## Finding the biaxial strain in the (0001) plane at which ZnTe (wurtzite) has a given minimum direct gap

We want the minimum direct gap of ZnTe (wurtzite) to be 1.01 eV, within 0.01 eV. The question is which biaxial strain in the (0001) plane gives this. Calculations with PBE in VASP 6.6.1 answer it. The allowed settings are 0, +0.8, +1.6 and +2.4 %. We cannot run a calculation at any other setting.

We start at +0.8 %. The result is 1.07 eV. Too high. With one point we cannot tell which way to move. So we try +1.6 %. The result is 1.01 eV. This meets the target of 1.01 eV within the tolerance. The search took two runs.